In this example we had 12 crystals of four elements and wanted to find one with a maximum zone-centre phonon frequency without LO shift of 400.8 cm⁻¹, within 30.0 cm⁻¹. We calculated the maximum zone-centre phonon frequency without LO shift with MACE-MPA-0 in MACE 0.3.16, one candidate at a time. The table below lists the mean atomic mass of each candidate, which was already known before the search.

```
candidate    structure  mean atomic mass (u)
GaInSbAs          Pmm2                  95.3
CaGeCO            P3m1                  35.2
CsNb2BiO7       P4/mmm                  58.2
Sr2ScTaO6         C2/c                  49.7
Ba2HfTaO6       P4/mmm                  73.0
TiTaN2O           Fmmm                  54.6
GaIn5As3N3        P3m1                  75.9
CrAlCuSb          P2_1                  66.1
Ge2Sn4Se3S3       P2/m                  79.4
Zn3HgSe2S2          Cm                  77.3
CoPtRu2Si4          Pm                  71.1
NiAu2PtSi4          Pm                  95.0
```

We used a trend seen in earlier results for crystals of four elements: those with a higher mean atomic mass mostly had a lower maximum zone-centre phonon frequency without LO shift. This guided which candidate we picked.

The first candidate was NiAu2PtSi4, and its maximum zone-centre phonon frequency without LO shift came out as 350.4 cm⁻¹.

Too low. We moved to a crystal with a lower mean atomic mass and chose Zn3HgSe2S2, at 77.3 u. Its result was 293.1 cm⁻¹.

With Zn3HgSe2S2 the value went the wrong way, even though the rule of thumb said otherwise. The mean atomic mass was clearly not the only factor. We kept searching. Since the value was too low, the next candidate needed a lower mean atomic mass. We took CoPtRu2Si4 (71.1 u), which gave 411.3 cm⁻¹.

That was close enough, and we had found the crystal we were after.